### The pressure required for a chosen band gap in Zn2SeS (R3m)

The problem is to find the pressure at which the band gap of Zn2SeS (R3m) reaches 1.56 eV, within 0.01 eV. Calculations with PBE in SIESTA are used to answer it. The admissible settings for a run are 0, 1, 2 and 3 GPa. No other values can be treated.

We begin at 0 GPa, which yields 1.50 eV.

The first run was placed at one end of the range of settings, and its result came out too low. Only settings on one side are left to try, so the search moves to 2 GPa, which gives 1.62 eV.

From a linear estimate based on the last two runs, the target should be reached at about 1.0 GPa. The run at 1 GPa, the nearest possible setting, gives 1.56 eV.

The result is within the tolerance, so the target of 1.56 eV is met and no further runs are needed.